## Finding the biaxial strain in the (0001) plane that gives Zn3TeSeS (P3m1) the wanted strain normal to the plane

We want to find the biaxial strain in the (0001) plane at which Zn3TeSeS (P3m1) has a strain normal to the plane of -0.6 %, give or take 0.1 %. To find it, we run PBE in VASP 6.6.1. Runs exist for -1.5, -0.75, +0.75 and +1.5 %. Those are the only settings we can pick from.

Starting at +1.5 %, the result is -0.9 %. The value so far is too low. We know that a crystal that is stretched in a plane usually gets thinner across it, so the next setting should lie on the side that corrects this. That points to +0.75 %, which gives -0.4 %. Here we run out of settings. The target, -0.6 %, falls between the results for +0.75 % and +1.5 %, which sit next to each other in the list, yet both miss the tolerance. The nearest is +0.75 % with -0.4 %, and a linear estimate between them puts the target at roughly +1.05 %.